Calculations with PBE in SIESTA 5.4.2 are used to identify which of 14 films that contain cadmium has an ionisation energy of 4.841 eV, within 0.050 eV. The candidates are treated one at a time. The crystal structures used here had previously been relaxed with PBEsol. The band gap of each candidate is known from earlier calculations and is listed below.

```
candidate          crystal structure    film  band gap (eV)
ZnCd2S3(100)                      C2   6.0 Å            2.3
La2CdSnO6(001)                P2_1/c   9.0 Å            2.0
MgCd3Te2S2(11-20)                R3m   6.5 Å            1.9
HgCdSe2(11-20)                  P3m1   4.3 Å            2.1
Cd5TeSeS3(11-20)                 R3m   4.2 Å            2.3
CdGeAs2(110)                   I-42d   8.4 Å            0.6
CdSnO3(0001)                     R-3  20.0 Å            1.3
Na2CdSnS4(001)                 I-42m   9.9 Å            0.4
MnCdTe2(11-20)                  P3m1   4.5 Å            1.0
Cd5Te4Se(010)                    R3m   4.5 Å            2.3
RbCd4As3(11-20)                 R-3m   8.9 Å            0.3
Cd4As2S(11-20)                  P3m1  11.1 Å            0.6
Mg2Zn2CdS5(11-20)                R3m   5.9 Å            2.9
Cd3HgTe3Se(11-20)                R3m   6.8 Å            1.5
```

Earlier results for films that contain cadmium show that those with a larger band gap mostly have a higher ionisation energy. This guides the choice of candidates. A first calculation for Cd3HgTe3Se(11-20) yields 5.115 eV. As the value exceeds the target, the next candidate is chosen with a smaller band gap. This is MnCdTe2(11-20) (1.0 eV), which yields 4.955 eV. This is too high, so a crystal with a smaller band gap is taken next: CdGeAs2(110), whose band gap is 0.6 eV. It gives 4.873 eV. This crystal is the one looked for, and no further candidates need to be examined.